**Screening crystals that contain bromine for a specified band gap**

Among 8 crystals that contain bromine, a band gap of 1.75 eV, within 0.10 eV, is sought. Each candidate is calculated in turn with PBEsol+DMFT in w2dynamics 1.1.5 on the bands of Quantum ESPRESSO 7.5. Structures were relaxed beforehand with r2SCAN. DMFT describes the paramagnet at 600 K. The candidates and their known mean atomic mass are as follows.

\begin{tabular}{lrr}
\hline
candidate & structure & mean atomic mass (u) \\
\hline
Ba2Fe2Se2Br2O & I4/mmm & 80.0 \\
SrNiBr6 & R-3m & 78.2 \\
TiZnBr6 & R-3 & 74.1 \\
TiSnBr6 & Fm-3m & 80.8 \\
HfTiBr6 & Fm-3m & 88.2 \\
CaFeBrO2 & C2/m & 41.6 \\
Ca2Fe2BrClO4 & Cm & 37.1 \\
CrBr2 & rutile & 70.6 \\
\hline
\end{tabular}

For crystals that contain bromine, earlier results link a higher mean atomic mass to a smaller band gap in most cases. The choice follows this rule.

First candidate: HfTiBr6. Its band gap comes out as 0.93 eV. The value lies below the target, so SrNiBr6 is chosen for its lower mean atomic mass, 78.2 u. It yields 0.00 eV. SrNiBr6 gives a result further from the target, contrary to the rule of thumb. So more than mean atomic mass matters. Since the value lay below the target, the next candidate was CaFeBrO2, which has a lower mean atomic mass of 41.6 u, and its calculation returned 4.12 eV. Too high. Next is a crystal with a higher mean atomic mass: CrBr2, at 70.6 u. It gives 1.76 eV. The result is within the tolerance. This crystal is the one sought, found after four runs.